## GaBAs2 (P-4m2): biaxial strain in the (001) plane required for a specified volume per atom

The volume per atom of GaBAs2 (P-4m2) depends on the biaxial strain in the (001) plane, and PET-MAD-S 1.6 runs in UPET 0.3.1 are used to find where it reaches 17.408 Å³, within 0.050 Å³. The set of permitted settings is limited to -2, -1, 0, +1 and +2 %.

Starting at 0 %, the run returns 17.904 Å³. The current value is too high. Since stretching a crystal usually gives it more volume, the next run uses -1 %, which gives 17.656 Å³. The last two runs define a straight line that meets the target at about -2.0 %. The nearest possible setting, -2 %, yields 17.410 Å³. The result matches the target 17.408 Å³ within the tolerance, so no further runs are needed.

Each run mentioned so far is listed below, ordered by the time it was made.

| strain (%) | volume per atom (Å³) |
|---|---|
| 0 | 17.904 |
| -1 | 17.656 |
| -2 | 17.410 |